Calculations with SevenNet-l3i5 in SevenNet are used to find the biaxial strain in the (0001) plane at which In3P2N (P3m1) attains a volume per atom of 22.109 Å³, to within 0.050 Å³. Calculations are available only at the settings -1.6, -0.8, 0, +0.8 and +1.6 %.

The first run, at -1.6 %, gives 21.854 Å³. Physical reasoning fixes the next step. The present value is too low, and stretching a crystal usually gives it more volume, so the search continues with -0.8 %, giving 22.096 Å³. This satisfies the tolerance, which concludes the search.